# Finding the strain along [001] under uniaxial stress at which Al2Ga2GeO8 (C2/m) reaches a target transverse strain

The question addressed here is which strain along [001] under uniaxial stress brings the transverse strain of Al2Ga2GeO8 (C2/m) to 0.308 %, to within 0.070 %, and it is answered by a series of PBE calculations with VASP. Within the present set of calculations, the setting can take only the values -2.4, -1.2, +1.2 and +2.4 %, and values in between are not accessible.

The first run, at +2.4 %, gives -0.668 %. As the current result is too low and a crystal that is stretched in one direction usually shrinks across it, the search continues on the side this indicates, with +1.2 %. That run gives -0.340 %. Fitting a straight line to the last two results suggests a setting of about -1.2 %. The run at -1.2 %, which is closest to this estimate, gives 0.348 %. Since this falls inside the tolerance, the search ends, after three runs in total.

Below, the runs are listed one by one in the order in which they were made.

\begin{tabular}{lr}
\hline
strain (\%) & transverse strain (\%) \\
\hline
2.4 & -0.668 \\
1.2 & -0.340 \\
-1.2 & 0.348 \\
\hline
\end{tabular}